The goal is a formation energy of -1.9313 eV/atom, within 0.1000 eV/atom. The candidates are 10 crystals of four elements. We calculate them one after the other with PBEsol, using ABINIT. The table below shows the volume per atom for each candidate. These values come from earlier calculations.

| candidate | structure | volume per atom (Å³) |
|---|---|---|
| ZnPbSeS | Pmm2 | 27.633 |
| Mg3Zn3Te5Se | P31m | 29.483 |
| AlGaInP3 | P3m1 | 21.961 |
| BaZr2PbO6 | Pmm2 | 14.553 |
| SiGeSn2O8 | Immm | 10.366 |
| GaAgPtRu | F-43m | 14.679 |
| AlAgPtRu | F-43m | 14.598 |
| Li3AlGa2O6 | C2/m | 8.565 |
| HfTi2C2N | P-3m1 | 10.492 |
| Y2GaInO6 | R3 | 12.702 |

We use a trend from earlier results. In crystals of four elements, a larger volume per atom usually comes with a higher formation energy. Candidate 1 is HfTi2C2N. We get a formation energy of -1.2815 eV/atom. The value is above the target. So the next crystal should have a smaller volume per atom. Li3AlGa2O6 has 8.565 Å³, and it gives -2.2958 eV/atom. The linear estimate for the volume per atom is about 9.257 Å³. No crystal left matches it exactly. SiGeSn2O8 comes closest with 10.366 Å³ and gives -1.8916 eV/atom. The search ends here, after three runs. This is the crystal we looked for.